This record covers a search among 9 crystals of space group P3m1 that contain sulfur for a minimum optical phonon frequency of 22.4 cm⁻¹ within 0.8 cm⁻¹. The minimum optical phonon frequency of each candidate was calculated individually, using PET-OMAD-S in UPET 0.3.1. The candidates and their known mean atomic mass were as follows.

| candidate | mean atomic mass (u) |
|---|---|
| Zn2HgS3 | 71.3 |
| Be3CdSe2S2 | 45.2 |
| Zn7CdTe2S6 | 63.6 |
| ZnCd2S3 | 64.4 |
| MgCd5Se3S3 | 76.6 |
| Bi8Se3S | 161.7 |
| Mg3Sn3SeS5 | 55.7 |
| Be3Cd3Se2S4 | 54.2 |
| Zn6Cd2SeS7 | 57.5 |

Earlier results for crystals of space group P3m1 that contain sulfur showed that those with a higher mean atomic mass mostly had a lower minimum optical phonon frequency. This trend was used to choose the next candidate.

Zn2HgS3 was calculated first. Its minimum optical phonon frequency came out at 33.7 cm⁻¹. The value was above the target. MgCd5Se3S3 followed, with a higher mean atomic mass of 76.6 u, and yielded 22.5 cm⁻¹. This crystal satisfied the criterion, and the search was closed.